## Selecting from crystals that contain copper a crystal of given formation energy

The question here is which of 12 crystals that contain copper has a formation energy of −2.34 eV/atom, within 0.10 eV/atom. The formation energy is calculated with r2SCAN in VASP 6.6.1, for one candidate at a time. The table below gives the mean nearest-neighbour distance of every candidate, taken from earlier calculations.

```
candidate,structure,mean nearest-neighbour distance (Å)
CuRh2Sn,Heusler,2.6684
Cu3Pb,R-3m,2.6130
Cu2HgSiTe4,Aem2,2.5950
TlCuS2,I-42d,2.3704
Sr2CuO3,Immm,2.1385
TaCuBr2F,Pmmm,2.4841
Y3GaCu4O8,C2/m,1.9122
Cu2Ag,P-3m1,2.5657
CrCu2O4,Imma,1.9197
In8Cu2AgAu,P422,2.8441
TiCu4GeSe6,Cm,2.3896
ScTlCu2O4,P-6m2,1.9189
```

The candidates are chosen with a rule drawn from earlier results for crystals that contain copper, in which those with a larger mean nearest-neighbour distance have mostly shown a higher formation energy. We begin with In8Cu2AgAu, for which the calculation gives −0.07 eV/atom. The value is above the target, and the next candidate is therefore CrCu2O4, whose mean nearest-neighbour distance of 1.9197 Å is smaller. Its result is −1.31 eV/atom. Since the result exceeds the target, we turn to a smaller mean nearest-neighbour distance and take Y3GaCu4O8, with 1.9122 Å, which gives −2.29 eV/atom. This is the crystal that was sought, and the search ends here.